Calculations with HSE06@PBE, run in GPAW 26.7.0, can tell us at which strain along [0001] under uniaxial stress the minimum direct gap of BN (wurtzite) comes to 8.87 eV, within a tolerance of 0.05 eV. The crystal structures used here had been relaxed beforehand with a different method, PBEsol. Only the following settings can be computed: 0, +1.2, +2.4 and +3.6 %.

At 0 %, the starting point, the result is 9.99 eV. The first run already used a setting at one end of the available range, and its result came out too high. That leaves only settings on one side to try, so the next run uses +2.4 %. It gives 9.39 eV.

A straight line through the last two runs reaches the target at about +4.5 %. The nearest available setting is +3.6 %, which gives 8.90 eV. The value now falls within the accepted range around the target, so the search is complete after three runs.